At which share of Se replaced by Te does the mean nearest-neighbour distance of ZnCdSe2 (R3m) reach 2.681 Å? A deviation of 0.009 Å is allowed. The runs use Stillinger-Weber in LAMMPS. The settings at which a calculation may be performed are restricted to 0, 25, 50, 75 and 100 %.

At 50 %, the first run yields 2.547 Å.

This is too low. One run does not show which way to go. So the second run is at 75 %. It gives 2.616 Å.

Draw a straight line through the last two results. It meets the target near 99 %. The closest setting is 100 %, which gives 2.680 Å.

The target is 2.681 Å, and this is within the tolerance. We stop here.